Using PET-MAD-S 1.6 in UPET 0.3.1, we will search for the strain along [010] under uniaxial stress at which the volume per atom of PdPtSi2 (Pmn2_1) comes to 14.916 Å³, allowing a deviation of 0.007 Å³. For this question, the allowed settings are -1, 0, +1 and +2 %. A run at any other setting is not possible.

To begin, a run at +1 % yields 14.956 Å³. So far the value is too high. Since stretching a crystal usually gives it more volume, the next setting should lie on the side this points to, so we try 0 %. It gives 14.914 Å³. Since this lies within the tolerance, no further runs are needed.